**A search of crystals that contain aluminium for a chosen minimum direct gap**

This entry searches 13 crystals that contain aluminium for one whose minimum direct gap is 2.02 eV to within 0.20 eV. Candidates are calculated one after another with WC, using SIESTA. Earlier calculations have already provided the volume per atom of every candidate, summarised in the table that follows.

| candidate | structure | volume per atom (Å³) |
|---|---|---|
| AlBN2 | P3m1 | 8.269 |
| Al3As2P | Imm2 | 22.436 |
| AlF3 | ReO3 type | 11.908 |
| TaAlO4 | C2/m | 11.841 |
| Zn2Al3GaO8 | R-3m | 9.811 |
| AlAgO2 | Pna2_1 | 12.642 |
| GaAlSb2 | P3m1 | 29.382 |
| Sc2AlBiO6 | R3 | 11.917 |
| LiAlO2 | P4_12_12 | 10.621 |
| AlN | wurtzite | 10.538 |
| Lu2AlGaO6 | Cm | 11.682 |
| AlGa2Sb3 | Cm | 29.309 |
| ZnAl6SiN8 | Pm | 10.507 |

Earlier results for crystals that contain aluminium show that those with a larger volume per atom mostly have a smaller minimum direct gap, and this guides the choice of candidates. The search opens with Zn2Al3GaO8, for which the result is 3.58 eV. The value is too high, which points to a larger volume per atom. The next choice, AlAgO2 at 12.642 Å³, yields 0.99 eV. The last two results, taken on a straight line, point to a volume per atom of about 11.516 Å³, so Lu2AlGaO6 is chosen, whose volume per atom of 11.682 Å³ is closest among those left. It gives 3.14 eV. To bring the result down, a crystal with a larger volume per atom is needed, and Sc2AlBiO6, with a volume per atom of 11.917 Å³, gives 2.47 eV. The search ends here without a match. Taken together, the results so far and the rule that guided the search place the volume per atom of the wanted crystal between 11.917 Å³ and 12.642 Å³, yet none of the untried candidates falls in that range. The closest value found was that of Sc2AlBiO6, at 2.47 eV.